### Worked example: finding the share of Si replaced by Ru at which Si2N2O (Cmc2_1) reaches a chosen maximum gap near the Fermi level

Here is a search problem. For Si2N2O (Cmc2_1), at which share of Si replaced by Ru does the maximum gap near the Fermi level come to 6.44 eV within 0.20 eV? The runs use HSE06 in the unnamed code. Only the settings 0, 6.25, 12.5 and 25 % are open to us, so we work with these.

As a starting point we take 12.5 %, which gives 2.75 eV. Too low so far. To see which way the value moves, we make a second run at 25 %, which gives 2.36 eV. We went the wrong way. Switching to 6.25 %, on the opposite side, gives 2.87 eV. The direction was right, so we continue further, to 0 %. The result is 6.57 eV. That is within the tolerance of the target, so no further runs are needed.